For KNbH3 (cubic perovskite), the biaxial strain in the (111) plane is varied until the volume per atom comes within 0.04 Å³ of 12.32 Å³, with each setting calculated in SIESTA 5.4.2 at the PBE level. The available settings are limited to -2, -1, 0, +1 and +2 %, and no runs are possible at other values.

The initial setting is 0 %, for which the calculation gives 12.71 Å³. Because stretching a crystal usually gives it more volume and the current value is too high, -1 % is chosen for the next run. It yields 12.52 Å³.

A straight line through the last two runs reaches the target at about -2.1 %. The nearest available setting, -2 %, is used next and gives 12.34 Å³. This result is accepted as within the tolerance, and the search is concluded.